Which strain along [001] under uniaxial stress gives Nb6CoCu (Pm-3) a uniaxial stress of -5.6 GPa, within 0.5 GPa? Runs with PBEsol in VASP settle this. Calculations can only be run at the following settings: -1.6, -0.8, +0.8 and +1.6 %.

We start at -0.8 % and obtain -2.7 GPa. The current result is too high. Given that more stretching needs more tensile stress, -1.6 % is the sensible next choice, and it yields -5.7 GPa. The result agrees with the target of -5.6 GPa within the tolerance, so no further runs are needed. Exactly -5.6 GPa corresponds, by interpolation, to about -1.573 %.